At which biaxial strain in the (001) plane does SiSn3C4 (P-43m) have a density of 6.13 g/cm³? A deviation of up to 0.02 g/cm³ is accepted. The search uses optB86b-vdW calculations run in VASP. No runs can be made at settings other than -2.4, -1.2, 0, +1.2 and +2.4 %.

The search starts at +2.4 %. The result is 5.97 g/cm³.

The current value is too low. It is known that stretching a crystal usually lowers its density. The next setting is chosen on that basis. The run uses 0 %. It gives 6.12 g/cm³. The condition is fulfilled. No further runs are needed.